Which of the crystals of space group C2 that contain nitrogen has the wanted transverse speed of sound

Among 15 crystals of space group C2 that contain nitrogen, one with a transverse speed of sound of 5.30 km/s, within 0.10 km/s, is wanted. Calculations with PET-MAD-S 1.6 in UPET 0.3.1 treat one candidate at a time.

The candidates and their known mean atomic masses appear in the table.

```json
[
  {"candidate": "Al5Sb2AsN2", "mean atomic mass (u)": 48.1},
  {"candidate": "MgZn3Si2Sn2N8", "mean atomic mass (u)": 39.1},
  {"candidate": "TaNb2CN2", "mean atomic mass (u)": 67.8},
  {"candidate": "Nb2WCN2", "mean atomic mass (u)": 68.3},
  {"candidate": "Si3Ge3N8", "mean atomic mass (u)": 29.6},
  {"candidate": "Ta2Nb2P3N", "mean atomic mass (u)": 81.8},
  {"candidate": "Ga4N3F3", "mean atomic mass (u)": 37.8},
  {"candidate": "Ti2VCN2", "mean atomic mass (u)": 31.1},
  {"candidate": "AlIn4As3N2", "mean atomic mass (u)": 73.9},
  {"candidate": "Sc2B3N5", "mean atomic mass (u)": 19.2},
  {"candidate": "Sc6GaInN8", "mean atomic mass (u)": 35.4},
  {"candidate": "Hf3Ge3N8", "mean atomic mass (u)": 61.8},
  {"candidate": "In5Sb2AsN2", "mean atomic mass (u)": 92.1},
  {"candidate": "In2B3N5", "mean atomic mass (u)": 33.2},
  {"candidate": "Ta2Nb2PN3", "mean atomic mass (u)": 77.6}
]
```

Among crystals of space group C2 that contain nitrogen, a higher mean atomic mass has in earlier results mostly gone together with a lower transverse speed of sound. The search draws on this tendency.

A first calculation for AlIn4As3N2 gives a transverse speed of sound of 2.63 km/s.

This is too low, so a crystal with a lower mean atomic mass comes next. It is Sc2B3N5, with a mean atomic mass of 19.2 u, and it gives 5.56 km/s.

By a linear estimate from the last two results, the target corresponds to a mean atomic mass near 24.1 u. The closest remaining candidate is Si3Ge3N8 (29.6 u), which yields 5.29 km/s.

This lies within the tolerance. This crystal is the one that was sought.